PBE+D4 calculations in CP2K 2026.2 are used to find, among 12 crystals that contain nitrogen, one with a mean nearest-neighbour distance of 1.4426 Å. A result within 0.0300 Å counts as a match. Candidates are calculated one by one.

Each candidate is listed below with its mean atomic mass, which is already known.

```json
[
  {"candidate": "InBSbN", "structure": "P3m1", "mean atomic mass (u)": 65.35},
  {"candidate": "Sr2ZnN2", "structure": "I4/mmm", "mean atomic mass (u)": 53.73},
  {"candidate": "AlGa2In3N6", "structure": "P31m", "mean atomic mass (u)": 49.58},
  {"candidate": "MgSiN2", "structure": "R3m", "mean atomic mass (u)": 20.10},
  {"candidate": "MgSiN2", "structure": "I-42d", "mean atomic mass (u)": 20.10},
  {"candidate": "LiNO3", "structure": "R-3c", "mean atomic mass (u)": 13.79},
  {"candidate": "InN", "structure": "wurtzite", "mean atomic mass (u)": 64.41},
  {"candidate": "Ga3PN2", "structure": "Amm2", "mean atomic mass (u)": 44.69},
  {"candidate": "B3PN2", "structure": "Amm2", "mean atomic mass (u)": 15.24},
  {"candidate": "In2PN", "structure": "P3m1", "mean atomic mass (u)": 68.66},
  {"candidate": "Al2In2SbAs2N", "structure": "Pmm2", "mean atomic mass (u)": 71.15},
  {"candidate": "Ga4As2PN", "structure": "I-4", "mean atomic mass (u)": 59.21}
]
```

Earlier data on crystals that contain nitrogen link the mean atomic mass to the mean nearest-neighbour distance. A higher mean atomic mass there mostly means a larger mean nearest-neighbour distance. This directs the search.

Starting with MgSiN2 (R3m) gives 1.7875 Å. Too high. LiNO3 is chosen next for its lower mean atomic mass of 13.79 u. The result is 1.4507 Å. This crystal is the match. The search took two runs.